Our aim is a volume per atom of 32.3 Å³ for InAlSb2 (P-4m2), within 0.1 Å³, by choosing the biaxial strain in the (001) plane. We find the right setting through PBE calculations done with ABINIT 10.8.3. We are restricted here to a fixed set of settings, namely -2.25, -1.5, -0.75 and 0 %.

We start with 0 % and obtain 33.1 Å³.

The result is too high. Physics helps with the next choice here: stretching a crystal usually gives it more volume. Following this, we move to -0.75 %, which gives 32.8 Å³.

Fitting a straight line to the last two points, we expect the target at roughly -2.00 %. The closest available choice, -2.25 %, yields 32.3 Å³.

The result is within the tolerance of the target value, so no further runs are needed. In total the search took three runs.

To close, the runs are set out below in the sequence in which they were done.

| strain (%) | volume per atom (Å³) |
|---|---|
| 0 | 33.1 |
| -0.75 | 32.8 |
| -2.25 | 32.3 |